Exercise: screening crystals of space group P2_1/c for a chosen formation energy

I look among 9 crystals of space group P2_1/c for one with a formation energy of -2.08 eV/atom, within 0.10 eV/atom. Each candidate is calculated separately with PBE in Quantum ESPRESSO. The mean atomic mass is known for all candidates. The table below shows it.

```
candidate	mean atomic mass (u)
Rb2SrCaBr6	78
NaSb	72
LaAgTeSe	113
Hg3Cl2O2	101
Rb2BaSrBr6	88
HfTaO4	71
ZnSb4	110
Ag2Te	114
HfSnO4	60
```

In earlier results for crystals of space group P2_1/c, the mean atomic mass and the formation energy mostly rise together: a higher mean atomic mass usually means a higher formation energy. I let this guide the search.

1. My first calculation is for HfSnO4, which gives -2.49 eV/atom.
2. This is too low, so I take a crystal with a higher mean atomic mass next: HfTaO4, whose mean atomic mass is 71 u. It gives -2.95 eV/atom.
3. The rule of thumb fails for HfTaO4, whose result moved away from the target. Clearly mean atomic mass does not decide everything. I continue. Since the value is too low, I move to Rb2BaSrBr6, whose mean atomic mass is higher at 88 u. The result is -2.11 eV/atom.

This is the crystal I was looking for, so the search ends after three runs.